Which pressure gives SiGe3 (P-4m2) the mean nearest-neighbour distance I want

To find the pressure at which the mean nearest-neighbour distance of SiGe3 (P-4m2) comes to 2.425 Å, give or take 0.004 Å, I did a series of PET-OMat-S runs in UPET. I have 0, 2, 4, 6 and 8 GPa to choose from when setting up runs, and nothing in between.

At 0 GPa the result is 2.448 Å.

The result so far is too high. Since pressure usually brings the atoms closer together, I moved to 4 GPa, which gives 2.403 Å.

The linear estimate from the last two points is about 2.0 GPa. I ran the closest available setting, 2 GPa, and got 2.424 Å.

That is close enough to 2.425 Å, so I ended the search here.